The task is to find which of 14 crystals that contain calcium has an elastic constant C11 of 83.3 GPa, to within 10.0 GPa. Calculations with PBEsol in VASP give the elastic constant C11 of one candidate at a time. Earlier calculations supply the formation energy for all candidates, and the table below lists them.

```
candidate           formation energy (eV/atom)
Sr2CaO3 (P-3m1)                         −2.888
Ca2ZnN2 (I4/mmm)                        −0.808
CaCd2P2 (P-3m1)                         −0.585
CaGaGeH (P3m1)                          −0.486
CaZn2O3 (I-4m2)                         −1.905
BaCaZr2O6 (Fm-3m)                       −3.306
SrCaSn2O6 (P4/mmm)                      −2.248
CaTl3 (Cu3Au type)                      −0.280
CaCd2Sb2 (P-3m1)                        −0.453
CaAl6 (Pm-3m)                            0.527
SrCaTi2O6 (P4/mmm)                      −3.250
CaZnSbF (P4/nmm)                        −1.722
Ca3PbO (Pm-3m)                          −1.643
CaZn5 (P6/mmm)                          −0.230
```

Earlier results indicate that, within crystals that contain calcium, the elastic constant C11 is mostly lower where the formation energy is higher. This trend guides the selection. We begin with SrCaSn2O6 and obtain 311.8 GPa. The value lies above the target, and CaAl6, with a higher formation energy of 0.527 eV/atom, comes next. The calculation yields 86.8 GPa. This meets the target of 83.3 GPa, so this crystal is the one sought.